Matching a set formation energy within crystals that contain indium

Which of 10 crystals that contain indium has a formation energy of -0.44 eV/atom, within 0.04 eV/atom? The formation energy is calculated for one candidate at a time with LDA in ABINIT 10.8.3. Earlier calculations give the mean nearest-neighbour distance of each candidate:

```
candidate	structure	mean nearest-neighbour distance (Å)
InAuSb2	P3m1	2.67
ScAl2In3N6	P31m	1.96
InIrAs	half-Heusler	2.65
InAlN2	P3m1	1.93
GaInN2	I-42d	1.99
Ga5InN6	P3m1	1.94
Al2InAsP2	I-4m2	2.40
ScInN2	I-42d	2.09
In3As2N	I-4m2	2.40
In3SbAs2	I-4m2	2.65
```

In earlier results for crystals that contain indium, the formation energy is mostly higher when the mean nearest-neighbour distance is larger. This is used to choose the next candidate.

Run 1 is ScInN2. Its formation energy is -1.07 eV/atom. To bring the value up, InIrAs is taken next, with a larger mean nearest-neighbour distance of 2.65 Å. It gives -0.06 eV/atom. Too high. The next choice is Al2InAsP2, whose mean nearest-neighbour distance is smaller at 2.40 Å. It yields -0.42 eV/atom. The target value -0.44 eV/atom is met by this crystal, and the search stops.